**Search among crystals that contain strontium for a wanted effective hole mass**

The aim is to identify, among 9 crystals that contain strontium, one with an effective hole mass of 0.6 mₑ (within 0.1 mₑ), calculating candidates one after another with PBEsol in GPAW 26.7.0.

From earlier calculations, the band gap is already known for every candidate. These values are collected below.

| candidate | band gap (eV) |
|---|---|
| SrF2 (fluorite) | 6.87 |
| SrTe2O6 (Cmcm) | 1.98 |
| SrZn2P2 (P-3m1) | 0.72 |
| Sr3P4 (Fdd2) | 0.82 |
| BaSrTi2O6 (P4mm) | 1.82 |
| SrSiAs2 (I-42d) | 0.62 |
| BaSrZr2O6 (R3m) | 3.26 |
| SrSiGePbO6 (Pmmm) | 0.40 |
| Na2SrGeS4 (I-42m) | 2.43 |

Among crystals that contain strontium, a larger band gap has mostly gone with a larger effective hole mass in earlier results, and the choice of candidates follows this trend. For BaSrZr2O6, the first candidate, the result is 1.3 mₑ. The value lies above the target. The search therefore moves to BaSrTi2O6, whose band gap of 1.82 eV is smaller, and obtains 1.2 mₑ. Too high. A crystal with a smaller band gap is chosen, SrSiGePbO6 (0.40 eV), and gives 0.6 mₑ. This matches 0.6 mₑ within the tolerance, and the search ends with this crystal.